# Choice of the biaxial strain in the (10-10) plane for a prescribed mean nearest-neighbour distance of TaGe2 (P6_222)

The target is a mean nearest-neighbour distance of 2.55 Å ± 0.01 Å for TaGe2 (P6_222). The biaxial strain in the (10-10) plane is varied and each setting is evaluated with r2SCAN in VASP. Calculations are available only at the following settings: -4.5, -3, -1.5 and 0 %.

The search starts at -1.5 %, giving 2.63 Å. The result so far is too high. Given that stretching a crystal usually moves its atoms apart, -3 % is chosen next and yields 2.59 Å.

A straight line through the last two runs reaches the target at about -4.5 %. The nearest available setting, -4.5 %, gives 2.56 Å. The target of 2.55 Å is thus reached within tolerance after three runs.